For Co2Cu3AuSn6 (P312), the strain along [11-20] under uniaxial stress that gives a density of 8.749 g/cm³ within 0.006 g/cm³ is determined with MACE-MPA-0, using MACE 0.3.16. The available settings are limited to 0, +1.2, +2.4 and +3.6 %.

The initial calculation is performed at 0 % and yields 8.763 g/cm³. Because stretching a crystal usually lowers its density, and the value so far is too high, the search was moved to +1.2 %. A value of 8.731 g/cm³ was found. Neither 0 % nor +1.2 % gives a result within the tolerance, although the target of 8.749 g/cm³ lies between them and no setting exists between the two. The best of them is 0 %, at 8.763 g/cm³. A straight line between their results meets 8.749 g/cm³ at about +0.5 %.